Using VASP with PBEsol, a series of runs for CaF2 (fluorite) was made to locate the share of Ca replaced by Mg that gives a mean nearest-neighbour distance of 2.16 Å to within 0.01 Å. Only the settings 0, 25, 50, 75 and 100 % were accessible in the calculations.

The first run, at 100 %, gives 2.13 Å. At the outermost setting the value already fell short of the target, which leaves settings on one side only. Of these, 50 % is run next, with a result of 2.21 Å. A straight line through the last two runs reaches the target at about 81 %. The nearest available setting is 75 %, which gives 2.18 Å. Between the adjacent settings 75 % and 100 % the results enclose 2.16 Å without either lying within the tolerance. A linear estimate between them gives about 85 %. The closest of the computed results is 2.18 Å, obtained for 75 %.